## Target film height for SnPbO2 (single layer) through adjustment of the biaxial strain in its plane

The question here is at which biaxial strain in its plane the film height of SnPbO2 (single layer) reaches 2.43 Å, within 0.01 Å. We answer it with WC calculations in SIESTA. We can run the calculation at 0, +0.8, +1.6 and +3.2 %, and at no other setting.

The search begins at 0 %, with a result of 2.46 Å. Because the first run already sat at the end of the range and came out too high, every remaining setting lies on one side of it. We therefore continued with +0.8 % and obtained 2.43 Å. With this result inside the tolerance, the search is complete. It took two runs in total.